## Adjusting biaxial strain in the (110) plane to reach a target mean nearest-neighbour distance in CoSi2 (fluorite)

A series of LDA calculations in VASP 6.6.1 was undertaken to establish the biaxial strain in the (110) plane at which the mean nearest-neighbour distance of CoSi2 (fluorite) lies within 0.0010 Å of 2.2638 Å. Runs are possible at -1.6, -0.8, 0, +0.8 and +1.6 % and at no other settings.

The initial run was made at 0 % and produced 2.2890 Å. The value obtained so far is too high. Since stretching a crystal usually moves its atoms apart, the next run was made at -1.6 %, which gives 2.2640 Å. The result is within the tolerance, so no further runs are required.